## A survey of crystals of space group Imm2 that contain nitrogen in search of a wanted effective electron mass

Suppose we need a crystal with an effective electron mass of 0.27 mₑ, within 0.03 mₑ, from a set of 16 crystals of space group Imm2 that contain nitrogen. Calculations with PBEsol in VASP are done for one candidate after another.

For each candidate the minimum direct gap is already known from earlier calculations. These values are collected below.

| candidate | minimum direct gap (eV) |
|---|---|
| Sc2AlN3 | 2.5 |
| ScAlGaN3 | 2.0 |
| YSc2AlInN5 | 0.8 |
| BaGe6N8 | 3.2 |
| YScBN3 | 0.8 |
| ScAlInN3 | 2.0 |
| Al7As2P3N2 | 0.3 |
| In2B3N5 | 1.3 |
| Ga5AsP3N | 0.5 |
| Sc2AlIn2N5 | 1.5 |
| YScGaN3 | 1.5 |
| As3N5 | 1.5 |
| Si2Ge3SnN8 | 2.2 |
| AlIn2N3 | 0.5 |
| AlGa2N3 | 2.4 |
| Al2InP2N | 0.8 |

The choice is guided by a trend seen in earlier results for crystals of space group Imm2 that contain nitrogen: a larger minimum direct gap mostly comes with a larger effective electron mass. The search opens with ScAlGaN3, whose effective electron mass is 0.48 mₑ. The result is too high. Following the rule of thumb, we pick In2B3N5, which has a smaller minimum direct gap of 1.3 eV, and obtain 0.38 mₑ. Since the result is too high, we move to YSc2AlInN5, whose minimum direct gap of 0.8 eV is smaller. Its result is 0.30 mₑ. The result agrees with 0.27 mₑ within the tolerance, so this is the crystal that was sought.